# Mg3ZnO4 (P4/mmm): finding the strain along [001] under uniaxial stress that gives the wanted volume per atom

Here we look for a strain along [001] under uniaxial stress that brings the volume per atom of Mg3ZnO4 (P4/mmm) to 9.73 Å³. The tolerance is 0.01 Å³. The runs use PBE in VASP 6.6.1. Only a fixed set of settings can be run: -3.6, -2.4, -1.2 and 0 %.

We start at 0 %. The result is 9.75 Å³. The last value was too high. Since stretching a crystal usually gives it more volume, the right move is toward −2.4 %. The result there is 9.65 Å³. Now we know the target lies between −2.4 % and 0 %. The next run is at −1.2 %. It gives 9.70 Å³. Neither −1.2 % nor 0 % gives a result within the tolerance. These two settings sit next to each other, and 9.73 Å³ lies between what they give. So there is no setting left to try. The nearest result comes from 0 %: 9.75 Å³. Joining the two results with a straight line gives about −0.5 % for the target.